For PtSn2Se2S4 (single layer) we seek the biaxial strain in its plane that brings its film height to 3.06 Å, allowing a tolerance of 0.01 Å. The calculations are run with PBE in the unnamed plane-wave code. The settings at which a run can be made are -1.6, -0.8, 0, +0.8 and +1.6 %, and none besides.

The first run, at 0 %, gives 3.02 Å. We are below the target, but with only one point we cannot say which way to move. A run at -0.8 % gives 3.04 Å. Drawing a straight line through the two most recent results, we expect the target near -1.60 %. We therefore run at -1.6 %, the closest setting to hand, and obtain 3.06 Å. The value is now close enough to 3.06 Å, and no further runs are needed.